### Tuning the band gap of GaInN2 (P-4m2) by strain along [001] under uniaxial stress

Which strain along [001] under uniaxial stress gives GaInN2 (P-4m2) a band gap of 0.439 eV, within 0.007 eV? Runs with PBEsol in SIESTA 5.4.2 are used to find it. Runs are available only at -2.4, -1.2, 0, +1.2 and +2.4 %.

The first run, at 0 %, gives 0.424 eV. The result is too low. To learn the direction, a second run is made at +2.4 %. It gives 0.346 eV. The step went the wrong way, so the search turns back. The run at −2.4 % gives 0.488 eV. A linear estimate from the last two runs puts the target near −0.7 %. The closest setting is −1.2 %, which gives 0.459 eV. The settings −1.2 % and 0 % are neighbours. The target of 0.439 eV lies between their results. Neither result is within the tolerance. The closer one is 0 %, with 0.424 eV. A straight line between the two results reaches the target at about −0.5 %.

The following table gives every run from the text above. The rows follow the order of the runs.

| strain (%) | band gap (eV) |
|---|---|
| 0 | 0.424 |
| 2.4 | 0.346 |
| −2.4 | 0.488 |
| −1.2 | 0.459 |